The question here is at which pressure the density of KLiBi2O6 (R32) reaches 7.572 g/cm³, within 0.040 g/cm³, and calculations with PET-OMAD-S in UPET are used to answer it. It should be kept in mind that the available settings are restricted to 0, 3, 6, 9 and 12 GPa, and no calculation can be performed between or beyond them.

The search opens with a run at 0 GPa, which gives 6.851 g/cm³. It is known that pressure raises the density. With the current value too low, this fixes the side on which the search must continue, and the run with 3 GPa returned 7.060 g/cm³. A linear estimate from the last two results places the target at about 10.3 GPa, so the next run is made at 9 GPa, the closest setting available, and gives 7.421 g/cm³. The last two runs, joined by a straight line, suggest that the target is reached at about 11.5 GPa. We therefore take 12 GPa, the nearest setting, and obtain 7.580 g/cm³. With this value inside the tolerance, the search comes to an end.